Goal: find the share of Sb replaced by Bi that gives Sb2S3 (C2/m) a band gap of 0.88 eV, to within 0.02 eV. Method: LDA in GPAW 26.7.0. The structures used here come from an earlier relaxation with r2SCAN+D3(BJ). The setting is limited to a fixed set. It can take 0, 25, 50, 75 and 100 %, and nothing in between.

Starting at 0 % gives 0.94 eV. The first run used the setting at one end of the range, and its value came out too high. Only settings on one side remain, so 50 % is next. It gives 0.73 eV. The last two runs define a straight line. It meets the target at roughly 14 %. At 25 %, the nearest setting, we get 0.87 eV. Close enough. The search stops after three runs.

All runs so far are collected in the table below, in order.

```
share replaced (%)  band gap (eV)
0                            0.94
50                           0.73
25                           0.87
```